Here is how I searched 11 crystals of space group P3m1 that contain selenium for a density of states near the Fermi level of 0.31 states/eV per atom, within 0.02 states/eV per atom. The runs used PBEsol in Quantum ESPRESSO 7.5, one candidate at a time. The table lists the volume per atom of every candidate. These values come from earlier calculations.

```
candidate,volume per atom (Å³)
LiNiSeS,15.2
FeGe2Te2Se,22.2
Mn2NiSe2S,16.0
Mg2Cu2SeS3,20.3
InAuSe2,27.4
GaCuSeS,20.2
InAgSe2,27.5
Mn2FeSe2S,15.7
CoHgSeO,17.1
GaAuSe2,25.1
CrCuTeSe,18.7
```

Earlier results for crystals of space group P3m1 that contain selenium show that those with a larger volume per atom mostly have a lower density of states near the Fermi level. I used that to pick the next candidate.

First up was Mg2Cu2SeS3. The result was 0.53 states/eV per atom. The result was above the target. So I went to a larger volume per atom and chose GaAuSe2 (25.1 Å³). That gave 0.30 states/eV per atom. This one fits, so I stopped here.